## Target band gap among crystals that contain indium

Which of 11 crystals that contain indium has a band gap of 3.142 eV, within 0.100 eV? I calculate the band gap with vdW-DF-cx in SIESTA 5.4.2, one candidate at a time. I used structures that had been relaxed beforehand with PBEsol.

The mean atomic mass of each candidate is already known and is listed below.

| candidate | structure | mean atomic mass (u) |
|---|---|---|
| ScInN2 | C2/m | 46.95 |
| In2O3 | Pbcn | 55.53 |
| AlGa2InO6 | R3 | 37.72 |
| InPO4 | P3_121 | 34.96 |
| InAsO4 | P3_121 | 42.29 |
| Mn2GaInNi4 | R-3m | 66.15 |
| InAg | WC type | 111.34 |
| In3Ag3Au2 | Pmm2 | 132.75 |
| ScIn2Cu3O6 | C2/m | 46.77 |
| Al4GaIn7N12 | P3m1 | 47.89 |
| InGe | NiAs type | 93.72 |

Among crystals that contain indium, those with a higher mean atomic mass have mostly shown a smaller band gap in earlier results. I relied on this when selecting candidates. My first calculation is for ScInN2 and gives 1.455 eV. Too low, so next comes InPO4 with a lower mean atomic mass of 34.96 u, giving 3.189 eV. This is the crystal I was looking for.